Locating the share of Ti replaced by Nb at which TiMnP2 (P-3m1) reaches a set lattice parameter a

The task is to find the share of Ti replaced by Nb that puts the lattice parameter a of TiMnP2 (P-3m1) at 3.4002 Å, with a tolerance of 0.0040 Å. We calculate with PBE, using the unnamed plane-wave code. The available settings are 0, 33.3, 66.7 and 100 %. There are no runs at any other setting.

Starting point: 66.7 %, which gives 3.3360 Å. Too low, and one run alone gives no direction. At 0 % the result is 3.3994 Å. That is within the tolerance, so the search stops here.